Among 10 crystals of three elements, one is sought whose formation energy lies within 0.0400 eV/atom of -0.3662 eV/atom. The formation energy is obtained candidate by candidate from PBEsol calculations in VASP 6.6.1. Each candidate's mean atomic mass, known beforehand, is given in the table below.

\begin{tabular}{lr}
\hline
candidate & mean atomic mass (u) \\
\hline
Cu3BiS4 (P-43m) & 66.0 \\
Zr3WSi2 (Fmm2) & 85.6 \\
NaLiO2 (P3m1) & 15.5 \\
MgCo3O4 (P3m1) & 33.1 \\
AuBiO2 (P3m1) & 109.5 \\
Nb3N2O3 (Cmc2\_1) & 44.3 \\
FeNiPt2 (Pmmm) & 126.2 \\
Ge4Sn5C (R3m) & 89.6 \\
SrAuH3 (cubic perovskite) & 57.5 \\
NiIrSi (P6\_3/mmc) & 93.0 \\
\hline
\end{tabular}

Earlier results for crystals of three elements show that those with a higher mean atomic mass mostly have a higher formation energy. This guides the choice of candidate.

1. NaLiO2 is taken first. Its formation energy is -1.2195 eV/atom.
2. With the result below the target, Cu3BiS4 follows, having a mean atomic mass of 66.0 u, which is higher. Its result is -0.2359 eV/atom.
3. The straight line through the two most recent results meets the target at a mean atomic mass of about 59.3 u. Nearest of the rest is SrAuH3, at 57.5 u, with a result of -0.3701 eV/atom.

As the value meets the target of -0.3662 eV/atom within the tolerance, the search ends with this crystal.